## How the biaxial strain in the (0001) plane sets the maximum zone-centre phonon frequency without LO shift of LaYAl2O6 (R32)

For LaYAl2O6 (R32), we look for the biaxial strain in the (0001) plane that brings the maximum zone-centre phonon frequency without LO shift to 711.0 cm⁻¹, allowing a tolerance of 5.0 cm⁻¹. Each run is a PBEsol calculation in VASP 6.6.1. Calculations can be run only at the settings -2.4, -1.2, 0, +1.2 and +2.4 %.

Our starting point is 0 %. There the result is 754.7 cm⁻¹. This is too high, and a single run does not tell us which way to go, so we make a second run at -1.2 %. It gives 778.9 cm⁻¹. Fitting a straight line to the last two points, we expect the target at roughly +2.2 %. The closest available choice, +2.4 %, yields 708.8 cm⁻¹. The result is within the tolerance of the target value, so no further runs are needed. In total the search took three runs.

Let us collect the runs from this section in one table, keeping the order in which they were done.

| strain (%) | max. phonon at Γ, no LO shift (cm⁻¹) |
|---|---|
| 0 | 754.7 |
| -1.2 | 778.9 |
| 2.4 | 708.8 |